I searched for the shear strain between [010] and [001] at which the calculated median optical transition energy of Si5SnN8 (Pm) equals 11.589 eV within 0.004 eV. All runs used r2SCAN (shifted to the G0W0@r2SCAN gap) in VASP 6.6.1. I could run the calculations only at the following settings: 0, +2.25, +4.5 and +6.75 %.

My first calculation was made at 0 % and gave 11.636 eV. At the extreme setting used first, the result came out too high. This left settings on one side only, and the following run, at +4.5 %, gave 11.589 eV. The run at +4.5 % gave 11.589 eV, which meets the target of 11.589 eV.